Calculations with r2SCAN+rVV10 in VASP are used to find the biaxial strain in the (010) plane for which La2AlGa3Ni2 (Amm2) attains a strain normal to the plane of -1.829 %, to within 0.200 %. The settings considered here are restricted to -3, -1.5, +1.5 and +3 %.

The search is begun at +1.5 %, where -0.833 % is found. It is known that a crystal that is stretched in a plane usually gets thinner across it. With the current value too high, the calculation was therefore repeated at +3 %, which yielded -1.744 %. The target is thus reached within the tolerance, and the search was completed after two runs.